Ionisation energy among films with (010) faces

The task is to find, among 12 films with (010) faces, one with an ionisation energy of 6.3 eV, within 0.1 eV. Candidates are calculated one by one with LDA in VASP 6.6.1. Before these calculations, the structures had been relaxed with PBE.

The table lists the band gap of each candidate from earlier calculations.

```
candidate          crystal structure             film  band gap (eV)
ScInS3(010)                       Cm            5.7 Å            1.2
SiGeSn(010)                       Cm  8.4 Å, H-capped            1.0
Cu2GeS3(010)                      Cc           17.0 Å            0.3
Ge2SnTe3(010)                     Cm            6.5 Å            0.5
Bi2Sb2Te3Se3(010)                 Cm            8.4 Å            0.8
YTaO4(010)                      P2/c           16.6 Å            4.0
InAlN2(010)                   Pmc2_1           11.6 Å            0.9
ZrHf3O8(010)                    Cmmm           10.4 Å            2.6
Si3Ge5C2(010)                     Cm            7.3 Å            0.3
Ge2N2O(010)                   Cmc2_1            5.8 Å            1.4
MgSiN2(010)                   Pna2_1           16.2 Å            3.0
GeSnO4(010)                     Cmmm           13.3 Å            0.8
```

We rely on a trend seen in films with (010) faces. There, the ionisation energy is mostly higher when the band gap is larger. The trend applies only to films with (010) faces.

The first candidate is Cu2GeS3(010). Its ionisation energy comes out at 5.3 eV. Since the result is too low, the next choice is Ge2N2O(010), with a larger band gap of 1.4 eV. The calculation gives 6.7 eV. A straight line through the last two results puts the target at a band gap of about 1.1 eV. Of the remaining candidates, ScInS3(010) comes nearest, at 1.2 eV. It gives 6.1 eV. The range from 1.2 eV to 1.4 eV is where the wanted band gap should lie. That range follows from the results so far and the rule that guided the search. It contains no untried candidate. The closest result was 6.1 eV, for ScInS3(010). The search ends here without a match.